Objective: one of 11 crystals of space group C2 that contain fluorine with a shear modulus of 68 GPa, to within 2 GPa. Method: PET-MAD-S 1.6 in UPET 0.3.1, one candidate per run.

The volume per atom of the candidates, known from previous calculations, is listed below.

| candidate | volume per atom (Å³) |
|---|---|
| Ga4P3F3 | 17.0 |
| Ga4As3F3 | 18.7 |
| GeSn3F8 | 17.5 |
| Y4N3F3 | 15.9 |
| In4N3F3 | 14.0 |
| Ga4N3F3 | 10.7 |
| Ge3SnF8 | 16.7 |
| Al4N3F3 | 9.7 |
| Sc4N3F3 | 12.8 |
| Re2N3F3 | 12.7 |
| Sc2In2P3F3 | 20.4 |

The selection is guided by earlier results for crystals of space group C2 that contain fluorine: in these, the shear modulus mostly falls as the volume per atom rises.

1. Starting with Sc4N3F3, the shear modulus is 53 GPa.
2. The result is too low. Next is a crystal with a smaller volume per atom: Ga4N3F3, with 10.7 Å³. It gives 68 GPa.

This is the crystal that was sought, and the search ends.